## Searching films with (11-20) faces for a target surface energy

Can one of 10 films with (11-20) faces reach a surface energy of 1.31 J/m²? A match within 0.05 J/m² counts. We test candidates one after another with PBE, run in VASP 6.6.1. The mean nearest-neighbour distance of every candidate is already known from earlier calculations. Here they are.

| candidate | crystal structure | film | mean nearest-neighbour distance (Å) |
|---|---|---|---|
| CoNi2Si6(11-20) | P-3m1 | 7.6 Å | 2.3206 |
| AlInCu2O4(11-20) | P-3m1 | 4.7 Å | 1.8715 |
| InAuTeSe(11-20) | R3m | 4.5 Å | 2.6074 |
| AgSbTe2(11-20) | R-3m | 6.5 Å | 2.9224 |
| RhAgO2(11-20) | R-3m | 4.7 Å | 2.0233 |
| Cd3Te2Se(11-20) | P3m1 | 4.6 Å | 2.7018 |
| InAuSb2(11-20) | R3m | 6.8 Å | 2.7175 |
| GaInAs2(11-20) | P3m1 | 6.3 Å | 2.5240 |
| TaC(11-20) | WC type | 10.7 Å | 2.1867 |
| In2SbP(11-20) | P3m1 | 4.4 Å | 2.5945 |

Earlier results give a useful hint, at least for films with (11-20) faces. The mean nearest-neighbour distances and surface energies mostly move in opposite directions. So a candidate with a larger mean nearest-neighbour distance likely has a lower surface energy. We start with In2SbP(11-20). The result is 0.28 J/m². To bring the value up, we need a smaller mean nearest-neighbour distance. RhAgO2(11-20) has 2.0233 Å and gives 1.28 J/m². So the search has found its crystal. It took two runs.